Search over thickness of a film with (100) faces for a target density of states near the Fermi level of WMoO4 (Cmmm)

We look for the thickness of a film with (100) faces that brings the density of states near the Fermi level of WMoO4 (Cmmm) to 0.399 states/eV per atom, to within 0.006 states/eV per atom, with PW91 calculations run in SIESTA 5.4.2. All crystal structures had been relaxed with PBEsol before these calculations. You can run the calculation at 3.5, 7, 10.5 and 13.9 Å, but at no other setting.

Starting point: 10.5 Å, giving 0.411 states/eV per atom.

That is too high, and one run does not show which way to go, so a second run follows at 7 Å: 0.477 states/eV per atom.

Since the step went the wrong way, 13.9 Å on the other side is next. It gives 0.396 states/eV per atom.

That meets the target 0.399 states/eV per atom within the tolerance. Search complete after three runs.

All runs described above appear below in the order in which they were carried out.

```
thickness (Å)  DOS within 0.2 eV of the Fermi level (states/eV per atom)
10.5                                                               0.411
7                                                                  0.477
13.9                                                               0.396
```